To identify which of 15 crystals of four elements has a band gap of 3.1 eV, within 0.2 eV, candidates are calculated singly with mBJ in VASP. Prior to these calculations, the structures were relaxed with PBEsol.

For every candidate, the mean atomic mass is known in advance, as listed here.

```
candidate    structure  mean atomic mass (u)
HfSi2SnO8         Imm2                 40.11
CaMgZn4As4        P2/m                 62.56
Na2MgGeO4         C2/m                 25.86
KLiTa2O6            R3                 50.39
MgZnGeO4          Imma                 32.33
MgCu2SiTe4         I-4                 86.24
ScGaIn2O6           R3                 44.03
Sr3TiMoO8          R3m                 41.13
Pb5Te2Se2S        Imm2                148.12
AlBSbP      I2_12_12_1                 47.63
CdPb3Se3S          R3m                125.37
BaSrZr2O6         Amm2                 50.34
NaLaTi2O6       P4/mmm                 35.36
Cu2WSnO6           R-3                 52.56
Li6AsPO8           P23                 17.22
```

The choice of candidates follows a trend seen in earlier results for crystals of four elements, where a higher mean atomic mass mostly goes with a smaller band gap.

First, MgZnGeO4 is calculated. Its band gap is 4.0 eV.

Since the value exceeds the target, a crystal with a higher mean atomic mass is chosen next. This is AlBSbP, at 47.63 u, which gives 0.8 eV.

Linear estimation from the last two results places the target near a mean atomic mass of 36.63 u. The closest remaining candidate is NaLaTi2O6, at 35.36 u, which gives 3.1 eV.

This matches the target within the tolerance, so this crystal is the one sought.